The question is at what pressure the lattice parameter c of Si3Ge4Sn2C (P3m1) reaches 16.193 Å, to within 0.020 Å. It is answered by calculations with PBE in CP2K. Only 0, 2, 4 and 8 GPa are on offer as run settings.

We begin at 0 GPa, which gives 16.595 Å.

Because pressure usually shortens the lattice parameters, and the current value is too high, 4 GPa is the setting to try next. It gives 16.362 Å.

A straight line through the last two runs reaches the target at about 6.9 GPa. The nearest setting available is 8 GPa, which gives 16.184 Å.

That is within the tolerance of the target, so the search stops here after three runs.